Looking for the biaxial strain in the (111) plane that gives LaFe4Sb12 (Im-3) a density of 8.011 g/cm³ (within 0.010 g/cm³). Using PBEsol in VASP. The available settings are 0, +0.75, +1.5 and +2.25 %. Nothing in between can be run.

First run at 0 %: 8.161 g/cm³. Value too high at this point. Stretching a crystal usually lowers its density, so we try +1.5 % next. The run gives 8.015 g/cm³. That is within the tolerance. We stop here.